# Finding the pressure at which ZrHf3O8 (Cmmm) reaches a target band gap

Target: a band gap of 4.090 eV for ZrHf3O8 (Cmmm), with a tolerance of 0.008 eV. We vary the pressure and calculate each case with r2SCAN in GPAW 26.7.0. The available runs are at 0, 5, 10 and 15 GPa only.

We start at 0 GPa and get 3.986 eV.

The first run used a setting at the end of the range. Its result was too low. Only settings on one side remain. The next run uses 10 GPa. It gives 4.091 eV.

This is close enough to 4.090 eV, within the tolerance. The search ends after two runs.

Exactly 4.090 eV lies, by interpolation, at about 9.90 GPa.